# Tuning HfSnS4 (single layer) to a set minimum direct gap through the strain along a shortest lattice vector under uniaxial stress

The minimum direct gap of HfSnS4 (single layer) depends on the strain along a shortest lattice vector under uniaxial stress. Which strain along a shortest lattice vector under uniaxial stress gives 0.708 eV, within 0.020 eV? PBEsol calculations in FLEUR are used to find out. Runs are available only at 0, +1.5, +3 and +4.5 %.

First run: +4.5 %, giving 0.663 eV.

The first run used the setting at the end of the range, and its value was too low. Only settings on one side remain. The next run uses +3 % and gives 0.786 eV. Settings +3 % and +4.5 % bracket the target of 0.708 eV. Both miss the tolerance. +4.5 % comes closest, with 0.663 eV. The target would be reached at about +4.0 % on a straight line between them.